Task: find the biaxial strain in the (001) plane at which HfTi3O8 (Immm) has a mean nearest-neighbour distance of 1.973 Å (tolerance 0.001 Å). Method: PBEsol, in VASP. Runs can be made only at 0, +0.75, +1.5 and +2.25 %.

Run 1 (0 %): 1.957 Å. Result so far: too low. Known relation: stretching a crystal usually moves its atoms apart. Next setting accordingly: +0.75 %. Value: 1.965 Å. The linear estimate is about +1.50 %, and the nearest setting available is +1.5 %. It gives 1.973 Å. The result lies within the tolerance around the target 1.973 Å. The search stops after three runs.

Table of runs, in the order performed:

```
strain (%)	mean nearest-neighbour distance (Å)
0	1.957
0.75	1.965
1.5	1.973
```